Among 14 crystals of space group P4/mmm, we look for one with a degree of spin polarisation near the Fermi level of 97.35 %, to within 3.00 %. Candidates are calculated one after another with PBEsol in VASP. From earlier calculations, the candidates have the following mean nearest-neighbour distances:

| candidate | mean nearest-neighbour distance (Å) |
|---|---|
| SrTi3O6 | 2.063 |
| FeNi | 2.467 |
| CoCu4Ru | 2.400 |
| MnFeNi2 | 2.460 |
| FePbO2 | 2.379 |
| La2TiFeO6 | 2.061 |
| Ca2TiMnO6 | 2.028 |
| Ca2TiCrO6 | 2.037 |
| Mn2FePd | 2.493 |
| Ta4CoRu | 2.576 |
| MnFePt2 | 2.662 |
| MnCoNi6 | 2.448 |
| VPb2BiO6 | 2.118 |
| MnFe2Co | 2.410 |

The choice of candidate rests on a trend from earlier results for crystals of space group P4/mmm. Those with a larger mean nearest-neighbour distance mostly show a lower degree of spin polarisation near the Fermi level.

The first candidate is Ca2TiCrO6, with a degree of spin polarisation near the Fermi level of 93.44 %. The result is too low. With a smaller mean nearest-neighbour distance of 2.028 Å, Ca2TiMnO6 is next and gives 99.41 %. That meets the tolerance. The search ends here after two runs.